## Finding the strain along [111] under uniaxial stress at which Si (diamond) reaches a set maximum zone-centre phonon frequency without LO shift

Using r2SCAN in VASP 6.6.1, runs at several settings of strain along [111] under uniaxial stress are made until the maximum zone-centre phonon frequency without LO shift of Si (diamond) lies within 0.9 cm⁻¹ of 530.1 cm⁻¹. At settings other than -3, -2, -1 and 0 %, no runs are possible.

To begin, 0 % is tried, giving 517.9 cm⁻¹. Result of the first run: too low, at an extreme setting. That leaves the settings on one side only. Next: -1 %, which gives 524.4 cm⁻¹. From the last two runs, a linear estimate gives about -1.9 %. Of the settings available, -2 % is nearest: 530.5 cm⁻¹. This is within the tolerance, so the search ends here.